The target is a density of 4.112 g/cm³ ± 0.200 g/cm³. Among 10 crystals that contain phosphorus, candidates are calculated one by one using PBE+D4 (VASP). The mean atomic mass of each candidate is known beforehand and listed below.

| candidate | structure | mean atomic mass (u) |
|---|---|---|
| InP | zinc blende | 72.9 |
| YNi2P2 | I4/mmm | 53.6 |
| BP | zinc blende | 20.9 |
| Ca3AsP | Pm-3m | 45.2 |
| NbP | I4_1md | 61.9 |
| PtP | wurtzite | 113.0 |
| BPO4 | I-4 | 17.6 |
| InP | rock salt | 72.9 |
| EuZn2P2 | P-3m1 | 68.9 |
| AlP | zinc blende | 29.0 |

Earlier results for crystals that contain phosphorus show that a higher mean atomic mass mostly accompanies a higher density. This trend guides the choice of candidates. Initial candidate: NbP, with 6.576 g/cm³. Since the result is too high, the next candidate has a lower mean atomic mass. AlP, with 29.0 u, gives 2.379 g/cm³. Assuming a straight line through the last two results, the target lies at a mean atomic mass of about 42.6 u. Ca3AsP (45.2 u) is closest and yields 2.534 g/cm³. The value falls short of the target. YNi2P2, whose mean atomic mass is higher at 53.6 u, is calculated next. It gives 6.493 g/cm³. The search ends without a match. Based on the results so far and the rule guiding the search, the sought crystal should have a mean atomic mass between 45.2 u and 53.6 u, but none of the untried candidates falls in this range. The closest result is that of Ca3AsP, with 2.534 g/cm³.